We seek the strain along a shortest lattice vector under uniaxial stress for which the calculated minimum direct gap of In6TeS5 (single layer) equals 2.068 eV within 0.002 eV. All runs use PBE in Quantum ESPRESSO 7.5. The structures were not relaxed with the method used here but were obtained earlier with PBEsol. The setting can take only the values -1.5, -0.75, 0, +0.75 and +1.5 %, and each run uses one of these.

The search starts at 0 %. The result there is 2.018 eV. The value is too low. To learn which way it moves, a second run is made at +0.75 %, and the result is 1.969 eV.

A linear estimate gives about -0.77 %. The next run uses the nearest available setting, -0.75 %, and yields 2.063 eV. Continuing in the same direction, the next run is at -1.5 %, giving 2.075 eV. No setting meets the target. The target of 2.068 eV lies between the results for -1.5 % and -0.75 %, which are neighbouring settings, but neither result is within the tolerance. The closest is -0.75 %, with 2.063 eV. A straight line between the two results reaches 2.068 eV at about -1.06 %.